Screening crystals of three elements for a given transverse speed of sound

We searched 11 crystals of three elements for one with a transverse speed of sound of 2.7 km/s, to within 0.1 km/s. Candidates were calculated one after the other with PET-OMAD-S in UPET.

From earlier calculations, the mean nearest-neighbour distance of each candidate is known. We list these values here.

```
candidate  structure  mean nearest-neighbour distance (Å)
Hg5TeSe4       I-4m2                                 2.68
Al3Sb2As        P3m1                                 2.56
HfNbC2        P4/mmm                                 2.26
Zr2HfC3       I4/mmm                                 2.32
Mg3CdTe4          Pm                                 2.79
NaLi3S2        Pn-3m                                 2.58
Al2TeS2       I4_1md                                 2.34
Hf5Al2C3        R-3m                                 2.39
Ti3CN2          C2/m                                 2.10
NaNbS2      P6_3/mmc                                 2.56
BaSrAl8         Cmmm                                 2.81
```

Earlier results for crystals of three elements show that those with a larger mean nearest-neighbour distance mostly have a lower transverse speed of sound. We use this to guide the choice of candidates.

The first candidate is Hf5Al2C3, whose transverse speed of sound comes out as 3.0 km/s. Since the result is too high, we moved to a larger mean nearest-neighbour distance and calculated Al3Sb2As (2.56 Å), obtaining 2.7 km/s. This crystal satisfies the target of 2.7 km/s, which ends the search.